The film height of BiIO (single layer) as we varied the biaxial strain in its plane

What we set out to find was the biaxial strain in its plane that brought the film height of BiIO (single layer) to 6.176 Å within 0.007 Å, using SevenNet-0 calculations in SevenNet 0.13.0. Only the settings 0, +0.75, +1.5 and +2.25 % are admissible for the calculations.

We opened with a run at 0 %. It returned 6.279 Å.

That first run, at the outermost setting, gave a value that was too high. Nothing lay past it, so we went the other way to +0.75 %, and the result was 6.228 Å.

Going by a straight line through the two latest results, the target sat at roughly +1.51 %. The closest setting on offer was +1.5 %, which came out at 6.178 Å.

That was within the tolerance, so we stopped there.